Search over pressure for a chosen mean nearest-neighbour distance of ZrHf2N2 (R3m)

For ZrHf2N2 (R3m), the pressure giving a mean nearest-neighbour distance of 2.2685 Å, to within 0.0020 Å, was sought through a series of calculations with PET-OMat-S in UPET. The available settings were limited to 0, 2.5, 5 and 10 GPa, and no runs were made at other values.

At 5 GPa, the starting point, the result was 2.2599 Å.

The result up to this point was too low. Because pressure usually brings the atoms closer together, the setting was changed to 2.5 GPa. This gave 2.2679 Å.

The result lay within the tolerance around the target of 2.2685 Å, so no further run was made.